The aim was to find the biaxial strain in the (10-10) plane at which the volume per atom of B6P (R-3m) reached 8.946 Å³, within 0.030 Å³. This was done with PBEsol calculations in VASP. Only the settings -2, -1, 0, +1 and +2 % were available for the runs.

The search began at 0 %, which gave 8.671 Å³.

Because stretching a crystal usually gives it more volume, and the value obtained so far was too low, the appropriate next setting was +2 %. It gave 8.961 Å³. This met the target within the tolerance, which concluded the search.